Target: an effective electron mass of 1.577 mₑ (within 0.040 mₑ) among 11 crystals of space group R-3 that contain oxygen. Candidates are calculated one at a time with mBJ using VASP. All crystal structures are those relaxed with r2SCAN before the present runs. For each candidate, the minimum direct gap is known from earlier calculations:

\begin{tabular}{lr}
\hline
candidate & minimum direct gap (eV) \\
\hline
CaZnC2O6 & 7.08 \\
KAlC2O6 & 7.34 \\
La2TiSnO6 & 1.52 \\
Mg6TeSO12 & 5.02 \\
SiSn3O8 & 2.75 \\
CaHgC2O6 & 4.75 \\
LiAlC2O6 & 7.55 \\
ZrTeH2O6 & 4.42 \\
La2TiPbO6 & 2.76 \\
RbAlC2O6 & 7.19 \\
TiTeH2O6 & 3.50 \\
\hline
\end{tabular}

The candidates are crystals of space group R-3 that contain oxygen. Earlier results for crystals of space group R-3 that contain oxygen indicate that a larger minimum direct gap mostly comes with a larger effective electron mass, and this guides which candidate is tried. The first candidate is ZrTeH2O6, with an effective electron mass of 1.039 mₑ. This is too low, so a crystal with a larger minimum direct gap is next: CaZnC2O6, with 7.08 eV. It gives 1.579 mₑ. This crystal is the one that was looked for. No further candidates are checked.